Worked exercise: from a list of 9 crystals that contain gold, identify one with a minimum direct gap of 1.4 eV, give or take 0.1 eV. The calculations use LDA in Quantum ESPRESSO 7.5 and are done one by one.

The table below gives the mean nearest-neighbour distance of each candidate, taken from earlier calculations.

```json
[
  {"candidate": "SrAu2O4", "structure": "I4_1/a", "mean nearest-neighbour distance (Å)": 2.071},
  {"candidate": "AgAu3O2", "structure": "R-3m", "mean nearest-neighbour distance (Å)": 2.048},
  {"candidate": "SrAu2S4", "structure": "I4_1/a", "mean nearest-neighbour distance (Å)": 2.425},
  {"candidate": "BaAu2Se4", "structure": "I4_1/a", "mean nearest-neighbour distance (Å)": 2.561},
  {"candidate": "CaAu2Se4", "structure": "I4_1/a", "mean nearest-neighbour distance (Å)": 2.525},
  {"candidate": "K5AuAsP", "structure": "P6_3mc", "mean nearest-neighbour distance (Å)": 2.879},
  {"candidate": "YAuO2", "structure": "P6_3/mmc", "mean nearest-neighbour distance (Å)": 2.055},
  {"candidate": "SrAu2Se4", "structure": "I4_1/a", "mean nearest-neighbour distance (Å)": 2.545},
  {"candidate": "NaAu3S2", "structure": "Fd-3m", "mean nearest-neighbour distance (Å)": 2.473}
]
```

Previous results for crystals that contain gold suggest that a larger mean nearest-neighbour distance generally accompanies a smaller minimum direct gap. The choice of candidate is guided by this.

Take YAuO2 first. Its calculated minimum direct gap is 2.5 eV. To bring the value down, we move to NaAu3S2, whose mean nearest-neighbour distance of 2.473 Å is larger. Its result is 0.2 eV. Since the value is too low, we choose SrAu2O4, with a smaller mean nearest-neighbour distance of 2.071 Å, and obtain 1.7 eV. Since the value is too high, we choose SrAu2S4, with a larger mean nearest-neighbour distance of 2.425 Å, and obtain 1.0 eV. After four runs, the position is as follows. The search rule and the values already obtained place the wanted mean nearest-neighbour distance between 2.071 Å and 2.425 Å, yet no remaining candidate lies within those limits. The nearest we came was SrAu2O4, with 1.7 eV.